We look for a crystal with a band gap of 1.57 eV, within 0.20 eV. There are 13 crystals that contain oxygen to choose from. Each candidate is calculated on its own, with PBE in SIESTA. Earlier calculations provide one more number per candidate, the formation energy. See the table.

```
candidate,structure,formation energy (eV/atom)
CrRe2MoO12,I4/mmm,-1.686
HfSiO4,P6_3mc,-3.017
NbWO4,Cmmm,-2.216
Ba3ZrTiSnO9,Amm2,-2.960
Hf3SiO8,Cmmm,-3.262
Ti3WO8,C222,-2.743
V2ZnO4,I4_1/amd,-2.151
Sc2O3,R-3,-3.568
YGa3O6,R3,-2.294
Sr2HfSnO6,C2/m,-2.860
Ba2RuSnO6,P4/mmm,-1.977
NaNbO3,P4/mbm,-2.565
LuMnCoO4,R3m,-2.076
```

Earlier results for crystals that contain oxygen show a pattern. Those with a higher formation energy mostly have a smaller band gap. This guides our choice.

For Ba2RuSnO6, the first candidate, the band gap is 0.00 eV. The result is too low, so we go to a lower formation energy. The next candidate is NaNbO3 (formation energy −2.565 eV/atom). We get 1.53 eV. This matches the target of 1.57 eV. The search ends here.